Here the task is to find the biaxial strain in its plane that brings the maximum zone-centre phonon frequency without LO shift of TaPtS4 (single layer) to 327.7 cm⁻¹, with a tolerance of 0.7 cm⁻¹. The runs are done with PBE in CP2K. My calculations are limited to the following settings: 0, +1.5, +3 and +4.5 %.

To start, I take +4.5 % and get 319.9 cm⁻¹.

Since the first run sat at the edge of the range and fell short, I can only move in one direction. I take +3 % and obtain 327.7 cm⁻¹.

With 327.7 cm⁻¹ at +3 %, I have reached 327.7 cm⁻¹ within the tolerance, after two runs in total.